We look for the biaxial strain in the (0001) plane that brings the density of Ba2N (R-3m) to 4.53 g/cm³ (tolerance 0.02 g/cm³), calculating with PBEsol in CP2K. Settings available for runs: -2.4, -1.2, 0, +1.2 and +2.4 %. Intermediate values are not covered.

The search begins at -2.4 %, with a result of 4.77 g/cm³. So far the result is too high. It is known that stretching a crystal usually lowers its density, so 0 % is the next setting to try. It gives 4.59 g/cm³. The last two runs, joined by a straight line, point to about +0.8 %. The closest setting we can use is +1.2 %, giving 4.49 g/cm³. The closest result is 4.49 g/cm³ for +1.2 %, which is still outside the tolerance. Its neighbour setting gives a result on the other side of 4.53 g/cm³, so the target lies between 0 % and +1.2 %. A straight line through both results crosses the target at about +0.7 %.

The following table gives every run from this page in the order it was made.

| strain (%) | density (g/cm³) |
|---|---|
| -2.4 | 4.77 |
| 0 | 4.59 |
| 1.2 | 4.49 |